**Matching a target mean nearest-neighbour distance among crystals that contain cobalt**

To find which of 11 crystals that contain cobalt came to a mean nearest-neighbour distance of 2.54 Å, within 0.01 Å, candidates were calculated singly in VASP with PBE. Each candidate's mean atomic mass had been known before the search and is given here.

\begin{tabular}{lrr}
\hline
candidate & structure & mean atomic mass (u) \\
\hline
In6CoCu2Au3 & P2/m & 122 \\
Mn3CoN & R3m & 48 \\
Co3NiRu & I4mm & 67 \\
CoAu & P4/mmm & 128 \\
Ga2CoTe4 & P-42m & 101 \\
Nb2CoCu & P4/mmm & 77 \\
Co3Mo & Cu3Au type & 68 \\
Zn5Co3Ru2 & P-6m2 & 71 \\
Ga2Fe3Co3Ni2 & P4mm & 60 \\
Fe2Co3Ni3 & R-3m & 58 \\
Co3Bi2Te2 & C2/m & 121 \\
\hline
\end{tabular}

For crystals that contain cobalt, earlier results indicated that the mean nearest-neighbour distance was mostly larger where the mean atomic mass was higher. This rule guided the search.

The calculation for Co3NiRu, the starting candidate, gave 2.45 Å.

The result was too low, so a crystal with a higher mean atomic mass was taken next: Nb2CoCu, whose mean atomic mass is 77 u. It gave 2.69 Å.

A straight line through the last two results put the target at a mean atomic mass of about 71 u. Of the remaining candidates, Zn5Co3Ru2 came nearest, at 71 u, and it gave 2.57 Å.

From the last two results, a straight line gave a mean atomic mass of about 70 u for the target. Co3Mo, at 68 u, was the nearest remaining crystal and gave 2.54 Å.

With this result the crystal sought was found, and no further candidates were calculated.